Using PBE in CP2K, candidates from 14 crystals that contain calcium are calculated one after another until one has a formation energy of -1.5566 eV/atom, within 0.1000 eV/atom.

Candidates and their volume per atom, known from earlier calculations:

| candidate | volume per atom (Å³) |
|---|---|
| CaCdF4 (Pmmn) | 14.0 |
| Ca2MgHgPd (Imm2) | 25.6 |
| Ca2ZrTiO6 (P4mm) | 13.7 |
| Ca3AsPO8 (R3m) | 12.6 |
| SrCaH4 (P4/mmm) | 15.3 |
| Ca2TiSnO6 (Amm2) | 13.2 |
| Ca2ZrTiO6 (Amm2) | 13.6 |
| CaSc2Sn2 (P4mm) | 35.5 |
| SrCaTa2O6 (P4/mmm) | 13.0 |
| Ba2CaOsO6 (Fm-3m) | 15.2 |
| Ca2SnS4 (Ama2) | 25.5 |
| CaZrNbPbO6 (F-43m) | 13.9 |
| Ca2SnPbO6 (P4/mmm) | 14.7 |
| CaTi4S8 (R-3m) | 21.4 |

The choice is guided by earlier results for crystals that contain calcium: where the volume per atom is larger, the formation energy is mostly higher as well. The first candidate is CaZrNbPbO6. Its formation energy comes out at -2.5392 eV/atom. Too low. Next comes CaTi4S8, with a larger volume per atom of 21.4 Å³, giving -1.5398 eV/atom. That matches the target of -1.5566 eV/atom, so this is the crystal sought. The search ends after two runs.